### Choosing among crystals that contain titanium to match a set elastic constant C44

This page records a search among 10 crystals that contain titanium for an elastic constant C44 of 130.5 GPa, with a tolerance of 4.0 GPa. Each candidate is calculated in turn with PET-OMat-S in UPET.

Earlier calculations provide the volume per atom for every candidate, shown here.

| candidate | structure | volume per atom (Å³) |
|---|---|---|
| Ti8Al2C3N3 | P3m1 | 11.8 |
| TiTaN2 | P-6 | 11.1 |
| TiNbAlMo | F-43m | 16.5 |
| Ti2Al3RhRu4 | P4mm | 14.0 |
| ZrTiAs2 | P-6m2 | 19.0 |
| Ti5TaSi2C4 | P-3m1 | 12.3 |
| TiTaCuRu | P4mm | 15.0 |
| Ca2TiNiO6 | P4/mmm | 11.1 |
| TiMnTlPt | F-43m | 17.0 |
| ScTiSi | P4/nmm | 18.2 |

In earlier work on crystals that contain titanium, the elastic constant C44 has generally been lower where the volume per atom is larger, so we pick candidates with that in mind. For ScTiSi, the first candidate, the calculated elastic constant C44 is 51.7 GPa. Since the value is too low, a crystal with a smaller volume per atom comes next. That is Ti8Al2C3N3, at 11.8 Å³, and it yields 127.8 GPa. This crystal is the one sought, which ends the search after two runs.